Search among 11 films that contain oxygen for one with an electron affinity of 1.7 eV, with a tolerance of 0.1 eV. The electron affinity of each candidate is calculated in turn, with HSE06@PBE in GPAW. The geometries used here come from an earlier relaxation with PBEsol.

The table below collects the band gap of each candidate, known from previous calculations.

```
candidate,crystal structure,film,band gap (eV)
In2O3(0001),–,"10 Å, In at the surface",2.812
Zr3Hf3Se4O8(001),–,"8 Å, Se at the surface",2.638
Na2SO4(001),Fddd,15.4 Å,6.658
InHO2(100),Pmn2_1,9.9 Å,3.356
MgZnCdO3(010),Cm,5.0 Å,3.079
AlGaO3(0001),R-3,4.4 Å,4.561
TeO2(001),P4_32_12,7.4 Å,4.495
GeSnO4(010),P2_1/c,9.8 Å,2.783
SnO2(0001),P3_221,6.3 Å,2.951
SrSb2O6(10-11),P-31m,3.5 Å,3.604
HfSnO4(010),–,"7 Å, O at the surface",3.918
```

Guiding the choice: in earlier results for films that contain oxygen, those with a larger band gap mostly had a smaller electron affinity.

First candidate: In2O3(0001), with an electron affinity of 4.9 eV. Too high. Next is AlGaO3(0001), which has a larger band gap (4.561 eV), giving 2.6 eV. Above target, so the next pick is Na2SO4(001), whose band gap, 6.658 eV, is larger. Result: 1.7 eV. Found it. This crystal meets the tolerance after three runs.